Aim: find the thickness of a film with (100) faces at which the mean nearest-neighbour distance of Sc2Al2InN5 (C2/m) reaches 2.034 Å, within 0.005 Å. Calculations with PBEsol in VASP answer this. Runs are possible only at 4.4, 8.8, 13.2 and 17.6 Å.

At 4.4 Å, the first run gives 1.949 Å. The first run used a setting at one end of the range. Its value was too low. Only settings on one side remain. The next run uses 8.8 Å. It gives 2.009 Å.

Right direction, too short a step. Next run further on, at 13.2 Å: 2.036 Å. The setting 13.2 Å gives 2.036 Å, which meets the target. The search used three runs.

The table gives every run in sequence.

```
thickness (Å),mean nearest-neighbour distance (Å)
4.4,1.949
8.8,2.009
13.2,2.036
```